Aim: among 12 crystals of space group Pnma, find one with a formation energy of -2.026 eV/atom (tolerance 0.100 eV/atom). Each candidate is calculated in turn with PBE+U, using VASP.

The mean atomic mass of each candidate is already known:

```
candidate  mean atomic mass (u)
Co2BO3F                   27.95
GdTlAg2S3                 96.22
LiEuP                     63.29
LiGdGeO4                  42.97
EuGaPt                   138.92
VZnGeO4                   36.14
Gd3NiGe2                 112.62
EuZrSe3                   96.02
RbMnSbO4                  46.59
EuAl2Sb4                  98.99
GdSO4F                    38.90
EuY2Ni                    97.12
```

Within crystals of space group Pnma, earlier results suggest that a higher mean atomic mass mostly means a higher formation energy. Candidates picked with that in mind.

Began with EuAl2Sb4 and got -0.342 eV/atom. Since the last result is too high, tried VZnGeO4 (a lower mean atomic mass, 36.14 u) and got -2.021 eV/atom. This crystal meets the target of -2.026 eV/atom. Search ended after two runs.